The aim was to find, among 14 crystals that contain tungsten, one whose density is 7.9 g/cm³ to within 0.1 g/cm³, calculating candidates one after another with r2SCAN+D3(BJ) in VASP 6.6.1.

We already had the mean atomic mass of each candidate, listed here.

```
candidate,structure,mean atomic mass (u)
ReW2S6,Cm,83
W2SeS3,P-6m2,90
WMoTeS3,Cm,84
NbW3Se3S5,P3m1,87
W5Se4S6,Cm,95
Nb2WS6,P-6m2,62
ZrWSe2S2,Pm,83
W2MoSe3S3,Cm,89
WMo2Se3S3,Cm,79
W3SeS5,Cm,88
WMo3Te7Se,Pm,120
TiWTe2Se2,P-6m2,107
TaW3Te5Se3,Pm,134
W2Mo2Se5S3,Cm,88
```

In earlier results for crystals that contain tungsten, the density was mostly higher where the mean atomic mass was higher. The search uses this as a guide. The first candidate is W5Se4S6, whose density comes out as 8.3 g/cm³. Too high, so a lower mean atomic mass was needed next. W3SeS5, with a mean atomic mass of 88 u, yields 7.9 g/cm³. The target, 7.9 g/cm³, is thus matched within the tolerance, and the search ends with this crystal after two runs.